For VNiSi (half-Heusler), the shear strain between [001] and [110] giving a mean nearest-neighbour distance of 2.3527 Å within 0.0010 Å is searched for, using SevenNet-l3i5 as implemented in SevenNet. The settings considered here are restricted to 0, +1.12, +2.25 and +3.38 %.

A first calculation at 0 % gives 2.3704 Å.

Since the result at the outermost setting already exceeded the target, only settings on one side were left. The calculation was then repeated with +1.12 %, which gave 2.3636 Å.

From a straight line through the two most recent results, the target is expected at about +2.9 %. The run is made at +3.38 %, the nearest available setting, and gives 2.3499 Å.

The target lies between the results at +1.12 % and +3.38 %, so +2.25 % is tried next, giving 2.3567 Å.

No setting was found that meets the target. The results for +2.25 % and +3.38 %, which are adjacent, enclose 2.3527 Å, yet both lie outside the tolerance. The nearest value, 2.3499 Å, is obtained with +3.38 %, and a straight line between the two results reaches the target at roughly +2.9 %.